Problem: at which biaxial strain in the (001) plane does the maximum zone-centre phonon frequency without LO shift of ZrHf2TiO8 (P-42m) reach 738.87 cm⁻¹, within 1.00 cm⁻¹? I answer this with PBEsol calculations in the unnamed plane-wave code. Runs are only possible at -1.5, -0.75, 0, +0.75 and +1.5 %.

The first run, at -1.5 %, gives 741.70 cm⁻¹. Starting from the extreme setting gave a value that is too high, so I move inward to 0 %. The result is 728.54 cm⁻¹. Between -1.5 % and 0 % the result passes the target, so my next run is at -0.75 %. It yields 734.77 cm⁻¹. The target of 738.87 cm⁻¹ lies between the results for -1.5 % and -0.75 %, which are neighbouring settings, but neither result is within the tolerance. The closest is -1.5 %, with 741.70 cm⁻¹. A straight line between the two results reaches the target at about -1.19 %.

Here is the full list of runs, kept in the order I ran them.

| strain (%) | max. phonon at Γ, no LO shift (cm⁻¹) |
|---|---|
| -1.5 | 741.70 |
| 0 | 728.54 |
| -0.75 | 734.77 |